Strain along [110] under uniaxial stress as a control on the uniaxial stress of ZrCoBi (half-Heusler)

We search for the strain along [110] under uniaxial stress that brings the uniaxial stress of ZrCoBi (half-Heusler) to 2.231 GPa within 0.200 GPa, using PET-OMAD-S in UPET 0.3.1. Runs are available at -1.5, -0.75, +0.75 and +1.5 % and at no other setting.

We start at +0.75 % and obtain 1.185 GPa.

It is known that more stretching needs more tensile stress. As the present result is too low, the search continues with +1.5 % and finds 2.301 GPa.

This falls inside the tolerance, and no further run is needed.

Interpolating between the runs, we expect exactly 2.231 GPa at about +1.453 %.